### Finding a given mean nearest-neighbour distance among crystals that contain zinc

Among 12 crystals that contain zinc, the aim is one with a mean nearest-neighbour distance of 2.318 Å, within 0.020 Å. Candidates are calculated one after another with r2SCAN+D3(BJ)-ATM in the unnamed plane-wave code.

For every candidate, the mean atomic mass is known in advance:

```json
[
  {"candidate": "Mg2Zn2CdSe5 (Imm2)", "mean atomic mass (u)": 68.66},
  {"candidate": "ZnAg2SnS4 (Pmn2_1)", "mean atomic mass (u)": 66.01},
  {"candidate": "Zn4TeSe3 (P3m1)", "mean atomic mass (u)": 78.25},
  {"candidate": "ZnHg2TeS2 (Imm2)", "mean atomic mass (u)": 109.71},
  {"candidate": "MgZn2SeS2 (P3m1)", "mean atomic mass (u)": 49.69},
  {"candidate": "ZnH10C10Br4N2 (P2_1/c)", "mean atomic mass (u)": 20.12},
  {"candidate": "ZnS (wurtzite)", "mean atomic mass (u)": 48.72},
  {"candidate": "MgZn3Se4 (Cc)", "mean atomic mass (u)": 67.04},
  {"candidate": "CaMg2ZnCd2S6 (Cm)", "mean atomic mass (u)": 47.60},
  {"candidate": "DyZnTl (P6_3/mmc)", "mean atomic mass (u)": 144.09},
  {"candidate": "Sr2ZnCu2S2O2 (I4/mmm)", "mean atomic mass (u)": 51.54},
  {"candidate": "HgZnTe2 (P-4m2)", "mean atomic mass (u)": 130.29}
]
```

In earlier results for crystals that contain zinc, the mean nearest-neighbour distance was mostly larger where the mean atomic mass was higher. I took this as the guide for the search.

The first candidate is DyZnTl, with a mean nearest-neighbour distance of 2.873 Å. The value is too high, so a lower mean atomic mass is needed. Zn4TeSe3, at 78.25 u, gives 2.466 Å. The last two results give a linear estimate of about 54.31 u for the mean atomic mass. Among the remaining candidates, Sr2ZnCu2S2O2 is nearest at 51.54 u. It gives 2.302 Å. This is the crystal I was looking for, so the search ends here.